**Selecting from crystals of space group C222 by electronic permittivity**

Question: which of 9 crystals of space group C222 has an electronic permittivity of 2.557, within 0.080? The electronic permittivity is calculated for one candidate at a time with PBEsol in VASP 6.6.1. Band gap of each candidate, from earlier calculations:

| candidate | band gap (eV) |
|---|---|
| HfSi2O6 | 5.0 |
| TiSi2O6 | 4.2 |
| TiSn2O6 | 2.9 |
| TiGe2O6 | 4.1 |
| Hf3TiO8 | 3.0 |
| Ti3GeO8 | 2.4 |
| GeSn3O8 | 1.3 |
| ZrTiGe2O8 | 2.8 |
| TiC2O6 | 2.7 |

The choice of candidate relies on earlier results for crystals of space group C222, in which a larger band gap mostly came with a lower electronic permittivity.

Run 1: GeSn3O8. Result 4.215.

The result is too high. The next candidate is TiSn2O6, with a larger band gap of 2.9 eV. It gives 2.985.

A larger band gap should lower the result. Candidate Hf3TiO8 (3.0 eV) gives 4.693.

Hf3TiO8 does not follow the rule of thumb: its result is further from the target. Other factors besides the band gap play a part. Since the value is above the target, HfSi2O6 follows, with its larger band gap of 5.0 eV. It gives 2.506.

This crystal is the one sought. Search complete.